# Biaxial strain in the (010) plane needed to reach a target density in Pd5IrSi2Ge (Amm2)

At which biaxial strain in the (010) plane does the density of Pd5IrSi2Ge (Amm2) reach 10.460 g/cm³, within 0.020 g/cm³? This is answered here by calculations with r2SCAN in VASP. The runs were limited to -3, -1.5, 0, +1.5 and +3 %, and any answer has to be chosen from among these settings.

The first run, at 0 %, gives 10.725 g/cm³. The value so far is too high. Since stretching a crystal usually lowers its density, the next setting to try is +3 %, which gives 10.460 g/cm³. This is within the tolerance, so the search ends here.